The question is at which number of layers the ionisation energy of MoSe2 (P6_3/mmc) reaches 5.748 eV, within 0.020 eV. Calculations with LDA in SIESTA answer it. Geometries come from a separate, earlier relaxation with PBE+D3(BJ). Calculations are available only at 1, 2, 3 and 5 layers, so the answer must be chosen from these settings.

A first calculation at 2 layers yields 5.417 eV. The value is below the target. As a single point gives no direction, the next run is at 3 layers, which yields 5.335 eV. The last step went the wrong way, so the next run is on the other side, at 1 layer. It gives 5.736 eV. With this result inside the tolerance, the search stops.